We calculate the band gap of 10 crystals of space group I-4 one by one with r2SCAN+D3(BJ)-ATM in the unnamed code until one reaches 3.1 eV within 0.1 eV.

The candidates and their formation energies, known from earlier calculations, appear in the table.

| candidate | formation energy (eV/atom) |
|---|---|
| AlGaAg2S4 | -0.823 |
| HfTiGe2O8 | -2.665 |
| Zn2SiGeP4 | -0.343 |
| YV2GaO8 | -2.678 |
| YV2AlO8 | -2.885 |
| YV2InO8 | -2.769 |
| LuYV2O8 | -3.275 |
| YScV2O8 | -3.209 |
| ZrHfTiGeO8 | -3.124 |
| Hg2GeSnAs4 | -0.017 |

For crystals of space group I-4, earlier results show that the band gap mostly falls as the formation energy rises, with a higher formation energy giving a smaller band gap. This steers the search.

1. Our first calculation, for YV2InO8, yields a band gap of 2.5 eV.
2. We are below the target and move to a lower formation energy: LuYV2O8, at -3.275 eV/atom, yields 3.1 eV.

The result for LuYV2O8, 3.1 eV, meets the target of 3.1 eV, so we stop here.